## Effect of pressure on the lattice parameter c of Ta4WN4Cl4 (P3m1)

We want the pressure at which Ta4WN4Cl4 (P3m1) has a lattice parameter c of 23.92 Å, to within 0.10 Å. The runs below use rev-vdW-DF2 in VASP. Keep in mind that the calculations are available at 0, 2, 4 and 6 GPa and at no other settings.

We start at 0 GPa. This gives 26.69 Å. At this point the result is too high. It is known that pressure usually shortens the lattice parameters. Following that, the next run uses 4 GPa, and the value there is 25.03 Å. Drawing a straight line through the last two results, the target falls at about 6.7 GPa. The nearest setting we can use is 6 GPa. It gives 23.95 Å. Done after three runs: the setting 6 GPa gives 23.95 Å, within tolerance.

Below is the complete list of runs, kept in the order in which they were done.

| pressure (GPa) | c (Å) |
|---|---|
| 0 | 26.69 |
| 4 | 25.03 |
| 6 | 23.95 |